**Screening crystals of three elements for a target elastic constant C44**

The question is which of 9 crystals of three elements reaches an elastic constant C44 of 33.60 GPa within 2.00 GPa. Calculations with PBE+D3(BJ) in CP2K 2026.2 address one candidate at a time.

Earlier calculations give the following values of mean nearest-neighbour distance for the candidates.

```
candidate,structure,mean nearest-neighbour distance (Å)
Na2InSn,P6_3/mmc,3.0854
Ca2LiTl,Heusler,3.2916
GaIn2N3,I-4m2,2.0825
Al3As2N,I-4m2,2.2127
LiAgS,half-Heusler,2.5507
Al2SeS,P-6m2,2.3837
MgTl2As2,R-3m,2.8225
Cd3TeSe2,P-3m1,2.8756
Al4AsP3,R3m,2.3712
```

For crystals of three elements, earlier results indicate that elastic constants C44 mostly fall as mean nearest-neighbour distances rise. Candidates are chosen accordingly.

Candidate 1, GaIn2N3: elastic constant C44 88.56 GPa. Above target. Cd3TeSe2, whose mean nearest-neighbour distance is larger at 2.8756 Å, gives 35.28 GPa. This crystal matches the target of 33.60 GPa. The search ends after two runs.